The workflow calculates the elastic constant C33 of 10 crystals that contain strontium, one at a time. It stops when a result lies within 6 GPa of 137 GPa. The calculations use PBEsol in the unnamed code. The table below gives the known formation energy of each candidate. The values are taken from earlier calculations.

| candidate | structure | formation energy (eV/atom) |
|---|---|---|
| SrSn2Sb2 | P-3m1 | −0.32 |
| KSrNb2O6 | P4/mmm | −2.81 |
| Sr3V2O8 | R-3m | −2.93 |
| SrCd2Ag | P4/mmm | −0.16 |
| SrSi2 | R-3m | −0.36 |
| SrAl2Ge2O8 | P-3 | −2.49 |
| SrGa2Ge2O8 | P-3 | −2.04 |
| SrPdGe3 | I4mm | −0.61 |
| BaSrBiCl | P4/mmm | −1.52 |
| SrGa3Pt | I4mm | −0.68 |

The choice of candidates is guided by earlier results for crystals that contain strontium. In these, the elastic constant C33 is mostly lower when the formation energy is higher.

The search starts with SrPdGe3. The result is 125 GPa. Since the value is too low, the next crystal needs a lower formation energy. SrGa3Pt has a formation energy of −0.68 eV/atom. Its calculated value is 132 GPa. This crystal meets the tolerance. The search among candidates is complete.